For NaO3 (I4/mcm), the question is which share of Na replaced by Rb gives a density of 2.513 g/cm³, to within 0.030 g/cm³. It is answered with PBE calculations in SIESTA 5.4.2. No settings other than 0, 25, 50, 75 and 100 % are available for calculation.

At 75 %, the first result is 2.671 g/cm³. This lies above the target, and one point gives no direction. A second run at 25 % returns 2.494 g/cm³. That meets the target of 2.513 g/cm³ within the tolerance, and the search stops after two runs. For exactly 2.513 g/cm³, interpolation between the runs gives a setting of about 30.4 %.